Which of the point defects in crystals that contain carbon has the change in volume per atom we are after?

In this example we search 11 point defects in crystals that contain carbon for one with a change in volume per atom of 1.8 %, within 0.2 %. Each candidate's change in volume per atom is calculated in turn with PBEsol in the unnamed plane-wave code. From earlier calculations we already know the distance to the site's neighbours of each candidate:

| candidate | crystal structure | defect | mean distance to neighbours (Å) |
|---|---|---|---|
| Al2Fe6C | P4/mmm | Mo-doped, cell of 36 atoms | 2.0137 |
| Mo2C | P-31m | Mn-doped, cell of 27 atoms | 2.0034 |
| WC | Immm | Ge-doped, −1.5% biaxial strain in the (110) plane, cell of 32 atoms | 2.4365 |
| ZrSiC2 | P3m1 | N-doped, cell of 48 atoms | 1.9954 |
| CuBC4N4 | P-43m | Ga-doped, cell of 40 atoms | 1.8686 |
| Hf4TiC2N3 | R3m | Bi-doped, cell of 30 atoms | 2.4236 |
| TaVC2 | R-3m | Pb-doped, cell of 28 atoms | 2.3142 |
| Nb2C | CdI2 type | P-doped, −1% biaxial strain in the (0001) plane, cell of 27 atoms | 2.3070 |
| Si9GeSnC | Cm | 11.1% Co | 2.2883 |
| SiC | P6_3mc | Cd-doped, cell of 48 atoms | 2.1555 |
| Mg2C | antifluorite | 2.5% Se | 2.3682 |

Among point defects in crystals that contain carbon, a larger distance to the site's neighbours has mostly gone with a larger change in volume per atom in earlier results, and this helps us decide what to try next.

1. Our first calculation is for Ge-doped WC, and it gives 3.5 %.
2. That is too high, so we pick a crystal with a smaller distance to the site's neighbours: Mg2C with 2.5% Se, whose distance to the site's neighbours is 2.3682 Å. It gives 1.9 %.

That falls within the tolerance, so the search among the crystals is complete.